Target: a mean nearest-neighbour distance of 2.410 Å for AlAs (zinc blende), give or take 0.001 Å. The setting to find is the biaxial strain in the (001) plane. Calculations are done with GFN1-xTB in tblite. The available settings are -3, -2, -1 and 0 %. There are no runs at any other setting.

First run, at 0 %: 2.416 Å.

Current value: too high. The physics says that stretching a crystal usually moves its atoms apart, so the next setting is -2 %, and it yields 2.403 Å.

A linear estimate from the last two runs gives about -0.9 %. The closest available setting is -1 %, and it gives 2.410 Å.

That is close enough to 2.410 Å, within the tolerance, so the search ends after three runs.